Search over biaxial strain in the (001) plane for a wanted mean nearest-neighbour distance of Si3GeO8 (P2/m)

The question was at which biaxial strain in the (001) plane the mean nearest-neighbour distance of Si3GeO8 (P2/m) reaches 1.818 Å, within 0.001 Å. It was answered by calculations with PBE in GPAW. Runs can only be carried out at the following settings: -1, 0, +1 and +2 %.

The search was started at 0 %, where 1.809 Å was obtained. Because the result so far was too low and stretching a crystal usually moves its atoms apart, +1 % was chosen next. It gave 1.818 Å. With this result the target of 1.818 Å is reached within the tolerance, and the search was ended after two runs.